A crystal with the wanted change in volume per atom among bromine-doped crystals

This entry follows a search through 14 bromine-doped crystals for a change in volume per atom of 1.61 %, within 0.20 %. Each candidate is calculated in turn with PBEsol, using the unnamed code.

Earlier calculations give the distance to the site's neighbours of each candidate, listed below.

| candidate | crystal structure | defect | mean distance to neighbours (Å) |
|---|---|---|---|
| AlN | wurtzite | Br-doped, cell of 72 atoms | 2.454 |
| InTe | I4/mcm | Br-doped, +1% biaxial strain in the (001) plane, cell of 32 atoms | 2.795 |
| Y2TaNbO8 | C2 | Br-doped, cell of 24 atoms | 2.603 |
| Fe2SeO | Cmmm | Br-doped, cell of 32 atoms | 2.357 |
| BaZrO3 | cubic perovskite | Br-doped, cell of 40 atoms | 2.513 |
| Ga2CdS4 | I-4 | Br-doped, cell of 35 atoms | 2.648 |
| HfC | rock salt | Br-doped, cell of 32 atoms | 2.524 |
| Pb4TeS3 | Amm2 | Br-doped, cell of 32 atoms | 3.155 |
| MoP2 | Cmc2_1 | Br-doped, cell of 36 atoms | 2.399 |
| K2PtCl4 | P4/mmm | Br-doped, cell of 28 atoms | 2.421 |
| SrTiO3 | I4/mcm | Br-doped, cell of 40 atoms | 2.420 |
| ZnTe | P6_422 | Br-doped, cell of 24 atoms | 2.809 |
| ZnS | R3m | Br-doped, cell of 30 atoms | 2.626 |
| Mg2SeS | C2/m | Br-doped, −2.4% biaxial strain in the (11-20) plane, cell of 36 atoms | 2.789 |

Earlier results for bromine-doped crystals show that those with a larger distance to the site's neighbours mostly have a smaller change in volume per atom. This helps decide which candidate to try next.

A first calculation for Br-doped HfC gives a change in volume per atom of 3.69 %. That is too high, so next comes a crystal with a larger distance to the site's neighbours: Br-doped Mg2SeS, at 2.789 Å. It gives 1.52 %. That fits, so the search stops with this crystal.